The question for Ge (diamond) is at which strain along [111] under uniaxial stress its density reaches 5.225 g/cm³, within 0.005 g/cm³. We answer it with PET-OMAD-S calculations in UPET 0.3.1. We cannot choose the setting freely, because runs are possible only at 0, +1, +2 and +3 %.

The first run, at 0 %, gives 5.288 g/cm³. As stretching a crystal usually lowers its density, and the present value is too high, the search moves towards +1 %. With this setting we obtain 5.256 g/cm³. A linear estimate based on the last two runs places the target at roughly +2.0 %. At +2 %, the closest setting we can use, the result is 5.223 g/cm³. With this value inside the tolerance, the search is complete after three runs.